The strain normal to the plane of Hg4Se3S (P3m1) should reach −2.25 %, within 0.20 %. The biaxial strain in the (0001) plane needed for this is found by PET-OMAD-S calculations in UPET 0.3.1. The available settings are limited to -2.4, -1.2, +1.2 and +2.4 %.

The first run, at +1.2 %, gives −1.12 %.

The current value is too high, and a crystal that is stretched in a plane usually gets thinner across it. The search therefore moves to +2.4 %, which yields −2.13 %. The result is within tolerance, which ends the search after two runs.